At which biaxial strain in the (100) plane does ZrTi3Se8 (P-4m2) reach a volume per atom of 22.182 Å³, within 0.080 Å³? Runs with PBEsol in VASP answer this. Runs are possible only at -2, -1, 0, +1 and +2 %.

At 0 % the result is 22.421 Å³.

As stretching a crystal usually gives it more volume, a value that is too high calls for a step toward −1 %. That run gives 22.021 Å³. Result of the search: no setting fits. The neighbours −1 % and 0 % bracket 22.182 Å³, but both lie outside the tolerance. Closest is −1 % with 22.021 Å³. A straight line through both results crosses 22.182 Å³ at roughly −0.6 %.